Which of 8 crystals that contain manganese has a density of states near the Fermi level of 0.535 states/eV per atom, within 0.010 states/eV per atom? The density of states near the Fermi level is calculated with RPBE in VASP, one candidate at a time. A relaxation with PBEsol preceded these calculations and provided the crystal structures. The mean atomic mass is already known for every candidate, as listed below.

```
candidate          mean atomic mass (u)
MnFe2Co (P4mm)                     56.4
VMnP2 (Pmn2_1)                     42.0
LuMnRh2 (Heusler)                 108.9
Mn2NiAuSb2 (R3m)                  101.5
MnP (Pnma)                         43.0
TiMnRh2 (Heusler)                  77.2
MnSe (rock salt)                   67.0
MnCu3 (Pmmm)                       61.4
```

For crystals that contain manganese, earlier results suggest that the density of states near the Fermi level tends to be lower when the mean atomic mass is higher. We let this guide the search. We start with TiMnRh2. The calculation gives 0.318 states/eV per atom. The value falls short, which points to a crystal with a lower mean atomic mass. For VMnP2 (mean atomic mass 42.0 u) the calculation yields 0.738 states/eV per atom. A straight line through the last two results puts the target at a mean atomic mass of about 59.0 u. Of the remaining crystals, MnCu3 comes nearest (61.4 u), and it gives 0.544 states/eV per atom. That matches the target of 0.535 states/eV per atom, and the search is complete.